Finding a crystal with a target minimum direct gap among films that contain aluminium

I looked for a crystal among 12 films that contain aluminium whose minimum direct gap is 1.95 eV to within 0.04 eV, computing one at a time with PBE in VASP 6.6.1. Previous calculations provide the mean nearest-neighbour distance for each candidate, listed below.

| candidate | crystal structure | film | mean nearest-neighbour distance (Å) |
|---|---|---|---|
| AlAuC2N4(010) | C2/m | 7.9 Å | 1.419 |
| AlGaB2N4(11-20) | P3m1 | 7.2 Å | 1.604 |
| Al3As2P(010) | Imm2 | 12.0 Å | 2.408 |
| Al3GaSb2P2(11-20) | R3m | 4.2 Å | 2.437 |
| RbAlO2(010) | Pna2_1 | 4.0 Å | 1.974 |
| Al2InSb3(11-20) | P3m1 | 4.5 Å | 2.682 |
| Al4SbAsP2(010) | Cm | 8.1 Å | 2.409 |
| Al5B5P2N8(11-20) | – | 7 Å, P at the surface | 1.653 |
| Al2Ga2SiO8(001) | C2/m | 15.0 Å | 1.815 |
| Al4GaSb5(11-20) | R3m | 8.8 Å | 2.684 |
| AlGaBiAs(11-20) | R3m | 8.6 Å | 2.557 |
| Al5As2P3(100) | Imm2 | 7.9 Å | 2.371 |

Going by past results for films that contain aluminium, those with a larger mean nearest-neighbour distance mostly show a smaller minimum direct gap, and the candidate is chosen accordingly.

First candidate AlAuC2N4(010), result 2.31 eV. Above the target. A larger mean nearest-neighbour distance is tried with Al2Ga2SiO8(001) (1.815 Å), which gives 1.67 eV. Linear estimate: the target sits at a mean nearest-neighbour distance near 1.642 Å. Of the remaining candidates, Al5B5P2N8(11-20) (1.653 Å) is closest, giving 1.84 eV. A straight line through the last two results puts the target at a mean nearest-neighbour distance of about 1.548 Å. Closest among those left is AlGaB2N4(11-20) (1.604 Å), which gives 2.09 eV. Short answer: no hit. If the results so far and the search rule hold, the wanted crystal should have its mean nearest-neighbour distance between 1.604 Å and 1.653 Å, and the untried candidates all lie outside that range. Closest result: Al5B5P2N8(11-20) with 1.84 eV.